Selection from crystals that contain manganese on the basis of Debye temperature

This memo sets out a search among 11 crystals that contain manganese for a Debye temperature of 899.3 K within 8.0 K, calculating one candidate at a time with r2SCAN in the unnamed plane-wave code.

The table below lists the volume per atom of every candidate, as obtained in earlier calculations.

| candidate | volume per atom (Å³) |
|---|---|
| MnRu5Sn6 (C2/m) | 19.672 |
| MnB (I4_1/amd) | 8.391 |
| MnNiF6 (R-3) | 11.412 |
| MnFeNi6 (Fm-3m) | 11.002 |
| MnCd2Re5Ge4 (Cmmm) | 17.844 |
| MnCo2Sb (Heusler) | 13.322 |
| Mn2ZnO6 (P-31m) | 9.631 |
| MnNiSn (P6_3/mmc) | 15.275 |
| MnHgO3 (cubic perovskite) | 10.634 |
| MnInNiRh (Pmmm) | 14.642 |
| MnCoF6 (R-3) | 11.824 |

Past results for crystals that contain manganese suggest that a larger volume per atom mostly means a lower Debye temperature, and this is used to guide the search.

First candidate: MnCoF6, giving a Debye temperature of 424.3 K. The value falls short of the target. We therefore moved to MnB, whose volume per atom is smaller at 8.391 Å³, and obtained 894.0 K. This crystal fits the target, and the search stops here.